This memo describes a search among 15 crystals that contain titanium for a crystal whose bulk modulus is 169 GPa, within 10 GPa. Each candidate is calculated in turn with MACE-MPA-0 in MACE. Previous calculations provide the volume per atom for all candidates, summarised here.

| candidate | structure | volume per atom (Å³) |
|---|---|---|
| Ti2Al5Ru | P4/mmm | 15.4 |
| TiZn2Pt | Heusler | 14.7 |
| Zr2TiSnO8 | C222 | 14.0 |
| TiVSi4 | P2/c | 13.2 |
| ZrTiNb2O8 | I4/mmm | 10.6 |
| TiTaN2 | Imm2 | 10.3 |
| TiMoN2 | P4/mmm | 9.8 |
| HfTi2Pb3O9 | Pmm2 | 13.9 |
| Ti2GaCuO6 | R3 | 10.6 |
| ZrHfTiGeO8 | I-4 | 10.9 |
| TiMnSbAs | P3m1 | 18.9 |
| Ti4Al3C6 | P6_3/mmc | 10.8 |
| Ti2VW3N6 | Imm2 | 9.6 |
| TiAlN2 | P-4m2 | 11.3 |
| HfTi3Si8 | Imm2 | 14.8 |

Earlier results for crystals that contain titanium show that those with a larger volume per atom mostly have a lower bulk modulus. This guides the choice of candidates.

We start with HfTi3Si8, which gives 151 GPa. Since the value is too low, the next choice is Zr2TiSnO8, with a smaller volume per atom of 14.0 Å³. The result is 151 GPa. That is too low. A candidate with a smaller volume per atom is needed, so HfTi2Pb3O9 (13.9 Å³) comes next and gives 70 GPa. With HfTi2Pb3O9, the value moved away from the target despite the rule of thumb, so the volume per atom is not the whole story. The search carries on from here. Since the value is too low, the next choice is ZrHfTiGeO8, with a smaller volume per atom of 10.9 Å³. The result is 198 GPa. A straight line through the last two results puts the target at a volume per atom of about 11.6 Å³. Of the candidates left, TiAlN2 comes nearest, at 11.3 Å³, and it gives 183 GPa. The result is above the target. We therefore move to a crystal with a larger volume per atom, namely TiVSi4 (13.2 Å³), which gives 162 GPa. The result lies within the tolerance, which makes this the crystal the search set out to find.